It is to be found which of 9 crystals that contain arsenic reaches a density of 5.201 g/cm³ to within 0.060 g/cm³. For this, PET-MAD-S 1.6 calculations in UPET are run on one candidate at a time.

The mean atomic mass of each candidate is already known and is listed below.

```
candidate    structure  mean atomic mass (u)
Ga5SbAs2P2        Imm2                  68.2
Ga5InAs6          P3m1                  76.1
In3As2P           C222                  87.5
Al3GaAs3P         Amm2                  50.8
AlGa5In2As8      I-4m2                  75.3
BaAgAs        P6_3/mmc                 106.7
GaIn2Sb2As          C2                 103.0
AlGa3In2As6         C2                  76.3
In5Sb2As3         Imm2                 104.2
```

For crystals that contain arsenic, it is known from earlier results that a higher mean atomic mass mostly goes with a higher density. Candidates are chosen with this in mind.

A first calculation was made for Al3GaAs3P, giving 3.785 g/cm³.

To bring the result up, a candidate with a higher mean atomic mass is needed. The next calculation is for AlGa3In2As6, with a mean atomic mass of 76.3 u, and gives 5.144 g/cm³.

The search was completed after two runs: AlGa3In2As6 gives 5.144 g/cm³, within the tolerance.